Finding the biaxial strain in the (001) plane that gives CoPt2 (I4/mmm) the wanted mean nearest-neighbour distance

We want to find the biaxial strain in the (001) plane at which CoPt2 (I4/mmm) has a mean nearest-neighbour distance of 2.666 Å, give or take 0.001 Å. To find it, we run MEAM in LAMMPS. The set of possible runs is limited to -1, 0, +1 and +2 %.

Starting at 0 %, the result is 2.672 Å.

That's too high, but one run doesn't tell us which way to go, so we try +2 % next. It gives 2.666 Å. This is close enough to the target of 2.666 Å, and we can stop.